Candidates from crystals that contain niobium with a required transverse speed of sound

We look for a crystal among 10 crystals that contain niobium whose transverse speed of sound is 4.1 km/s, to within 0.1 km/s. Each candidate is calculated in turn with PET-MAD-S 1.6, using UPET.

The following table lists the candidates together with their known mean atomic mass.

| candidate | mean atomic mass (u) |
|---|---|
| Ti2NbSi2Ge (P2/m) | 52.91 |
| TaNbTl6Se8 (P-43m) | 133.24 |
| Ti2NbN3 (I4/mmm) | 38.44 |
| NbGaN2 (P3m1) | 47.66 |
| NbMoSi3C5 (Cm) | 33.32 |
| NbWMo2 (Heusler) | 117.16 |
| TaNbAsP (Cm) | 94.94 |
| Zr2HfNb2N5 (R3m) | 61.68 |
| TaNbW2As8 (Cm) | 103.41 |
| NbAs (NiAs type) | 83.91 |

Among crystals that contain niobium, a higher mean atomic mass has mostly gone together with a lower transverse speed of sound in earlier results. The search uses this as a guide. A first calculation, for NbGaN2, yields 3.6 km/s. Since the value is too low, the next candidate is NbMoSi3C5, with a lower mean atomic mass of 33.32 u. Its result is 4.1 km/s. This crystal therefore meets the requirement, which completes the search.